The question was which of 16 crystals that contain selenium has a band gap of 0.582 eV, within 0.090 eV. I calculated the band gap one candidate at a time with WC in Elk. These calculations start from structures that had already been relaxed with PBEsol. The table gives the mean atomic mass, known beforehand, for each candidate.

| candidate | structure | mean atomic mass (u) |
|---|---|---|
| Li2Se | antifluorite | 31 |
| Na2MgSe2 | P-4m2 | 46 |
| CdSe | rock salt | 96 |
| PbSe | rock salt | 143 |
| Zn2SeS | R3m | 60 |
| NiSe | P4_2/mmc | 69 |
| Cd2SeS | R3m | 84 |
| MgHgSe2 | P-4m2 | 96 |
| Pb3TeSeS | P3m1 | 143 |
| GaInTeSe | P4mm | 98 |
| Te3Se5 | Pm-3m | 97 |
| HgCdSe2 | P3m1 | 118 |
| MgZnSe2 | P3m1 | 62 |
| NaInSe2 | R-3m | 74 |
| Sr2SeS | P4/mmm | 72 |
| ZnHgSe2 | P3m1 | 106 |

For crystals that contain selenium, previous results suggest that the mean atomic mass and the band gap mostly move in opposite directions. Candidates with a higher mean atomic mass should therefore have a smaller band gap, and I chose on that basis. Starting with ZnHgSe2, I got a band gap of 0.000 eV. That is too low, so the next candidate needed a lower mean atomic mass: Cd2SeS, with 84 u. It gave 0.562 eV. That puts it within the tolerance, so I stopped the search with this crystal.